Among 12 crystals that contain rubidium, the aim is one with a band gap of 1.384 eV, give or take 0.090 eV. The band gap is calculated with PBE in Elk for one candidate after another. The atoms sit where a prior relaxation with PBEsol placed them.

The table below lists the mean atomic mass of each candidate, known beforehand.

| candidate | mean atomic mass (u) |
|---|---|
| Rb2LiInCl6 (Fm-3m) | 50.54 |
| CsRbSnCl6 (F-43m) | 61.09 |
| CsRbZrI3Br3 (C2) | 103.33 |
| Rb2Pt3S4 (Fmmm) | 98.27 |
| RbIF2 (R-3m) | 62.59 |
| RbAu3Se2 (P-3m1) | 139.05 |
| Rb2S (P6_3/mmc) | 67.67 |
| CsRbLiInCl6 (F-43m) | 55.28 |
| CsRbSnI3Br3 (C2) | 106.39 |
| Rb2Te (antifluorite) | 99.51 |
| Rb2O (antifluorite) | 62.31 |
| RbSnI3 (cubic perovskite) | 116.98 |

Guided by earlier results for crystals that contain rubidium, the search relies on the finding that those with a higher mean atomic mass mostly show a smaller band gap.

The first candidate is Rb2S, and its band gap comes out as 2.177 eV.

Too high, then. Next is Rb2Pt3S4, whose mean atomic mass of 98.27 u is higher, and it yields 1.373 eV.

That matches the target of 1.384 eV, so this crystal is the one sought.